**A crystal of the required density among crystals that contain lead**

We searched among 13 crystals that contain lead for one with a density of 10.29 g/cm³, within 0.20 g/cm³, calculating the density of one candidate at a time with PBE in VASP 6.6.1.

We already had the mean atomic mass for all candidates, as shown in the table.

```
candidate           mean atomic mass (u)
PbSO4 (Pmn2_1)                     50.54
K2Na2Pb2P3N (Fmm2)                 64.55
Pt4Si3Pb3 (P-6m2)                 148.62
HfGePb2N4 (Cm)                     90.19
Sc3PbB (Pm-3m)                     70.58
Zn2PbAsP (P4mm)                    88.77
La2Au2GePb (P3m1)                 158.60
NaLaHfPbO6 (F-43m)                 64.36
TiMnPb2O6 (P4/mmm)                 61.32
CsPbCl3 (Amm2)                     89.29
Ti3Pb3S2O2 (C2)                    86.13
CaPbF4 (P4/mmm)                    53.88
MgSnPb4Te6 (P-3m1)                144.78
```

Among crystals that contain lead, earlier results showed that the density was mostly higher where the mean atomic mass was higher. The search followed this trend.

Starting with K2Na2Pb2P3N, we found a density of 3.61 g/cm³. Since the value was below the target, the search moved to a higher mean atomic mass with La2Au2GePb, at 158.60 u, which gave 10.20 g/cm³. This crystal met the target within the tolerance, and the search ended after two runs.